Among 12 crystals that contain mercury, one with a band gap of 1.438 eV (tolerance 0.040 eV) is sought. Each candidate is calculated in turn with LDA in GPAW. Structures: relaxed with r2SCAN before these calculations.

Candidates with their known mean atomic mass:

```
candidate           mean atomic mass (u)
Cd3HgSe4 (P3m1)                   106.71
ZnCd9Hg2S12 (Cm)                   77.62
Mg2BeCd2HgSe6 (Pm)                 79.74
Mg2BeCd2HgS6 (Pm)                  56.28
Hg4TeSe2S (P4/mmm)                140.00
Hg5Te4Se (I-4)                    159.23
AuHg2Bi (F-43m)                   201.78
AlInHgTe2S2 (C2)                   94.53
Zn3HgSeS3 (R3m)                    71.49
Zn3HgSe2S2 (Pmm2)                  77.35
CdHgSeS (Pmm2)                    106.01
Mg2BeCd2HgTe6 (Pm)                104.05
```

Guide: for crystals that contain mercury, earlier results show a smaller band gap mostly where the mean atomic mass is higher.

For AlInHgTe2S2, tried first, the band gap comes out at 0.673 eV.

The result is too low. Mg2BeCd2HgS6, with the lower mean atomic mass of 56.28 u, follows and gives 1.435 eV.

This crystal is therefore the answer, found after two runs.